## Determination of the number of layers required for a target ionisation energy in MoS2 (P6_3/mmc)

The aim was to identify the number of layers at which MoS2 (P6_3/mmc) has an ionisation energy of 5.41 eV, within 0.02 eV. To this end, r2SCAN calculations were carried out with VASP 6.6.1. The structures used here were obtained from a preceding relaxation with PBE+D3(BJ). No runs are possible at settings other than 1, 2, 3 and 4 layers.

At 3 layers, a value of 5.47 eV was obtained.

The first result is above the target, so a second point at 4 layers was calculated to find the direction of change. A value of 5.42 eV was obtained. With this value, the target is reproduced within the tolerance, and the search was terminated.